The aim is to find the pressure at which the change in volume per atom of CoSi2 (fluorite) reaches −6.25 %, within 0.30 %. This is determined with r2SCAN calculations in the unnamed code. Runs are available at 5, 10, 15 and 20 GPa and at no intermediate or further settings.

The first calculation is done at 20 GPa and gives −8.08 %. The first run used a setting at one end of the available range, and the result was too low. Only settings on one side are therefore left, and 10 GPa was run next. It gave −4.48 %.

Drawing a straight line through the last two points puts the target near 14.9 GPa. The run at 15 GPa, the nearest available setting, gives −6.37 %. Since this is close enough to −6.25 %, the search is complete.